### Tuning the lattice parameter a of W6Mo (C2/m) by pressure

Which pressure gives W6Mo (C2/m) a lattice parameter a of 17.99 Å, within 0.02 Å? Runs with WC in SIESTA 5.4.2 settle it. The search is limited to 0, 3, 6 and 12 GPa, as runs at other settings are not possible.

Starting at 3 GPa gives 18.11 Å. The value so far is too high. Since pressure usually shortens the lattice parameters, the next setting is 12 GPa. It gives 17.95 Å. The target lies between the results at 3 GPa and 12 GPa. The next run, at 6 GPa between them, gives 18.05 Å. Neither neighbour is within the tolerance: 6 GPa and 12 GPa bracket 17.99 Å but both miss. Closest: 12 GPa, at 17.95 Å. A straight line between the two gives roughly 9.6 GPa.